For HgCdTe2 (P3m1), the pressure is adjusted until the lattice parameter c comes to 7.607 Å, within 0.010 Å. The lattice parameter c is calculated with PBE in GPAW 26.7.0. Runs are available only at 0, 1, 2 and 4 GPa.

The first run, at 0 GPa, gives 7.670 Å. The last result was too high. The next setting was chosen on the side indicated by a known effect. That effect is that pressure usually shortens the lattice parameters. With 2 GPa, the value is 7.546 Å.

A linear estimate from the last two runs puts the target near 1.0 GPa. The closest setting is 1 GPa, which gives 7.604 Å. This is within the tolerance of the target, so the search stops.

Each run described above appears in the table below. The order is the order of computation.

| pressure (GPa) | c (Å) |
|---|---|
| 0 | 7.670 |
| 2 | 7.546 |
| 1 | 7.604 |